**Setting the density of states near the Fermi level of Nb3Sn (Pm-3n) by varying the biaxial strain in the (001) plane**

To find out at which biaxial strain in the (001) plane the density of states near the Fermi level of Nb3Sn (Pm-3n) equals 1.312 states/eV per atom to within 0.009 states/eV per atom, a series of LDA calculations was run in SIESTA 5.4.2. Before these calculations, the structures of the crystals had been relaxed with a different method, r2SCAN. Only the settings 0, +0.5, +1 and +1.5 % were available for the runs.

I started with a run at +0.5 %, which gives 1.387 states/eV per atom. This value is higher than the target, and to find out which way to go a second run was made at 0 %, which gives 1.495 states/eV per atom. The last two runs give a straight line that meets the target at roughly +0.85 %, and the run at the closest available setting, +1 %, gives 1.344 states/eV per atom. Because the last step was in the right direction but too small, +1.5 % was tried next, further along, and it gives 1.310 states/eV per atom. This meets the target of 1.312 states/eV per atom within the tolerance, which brought the search to an end.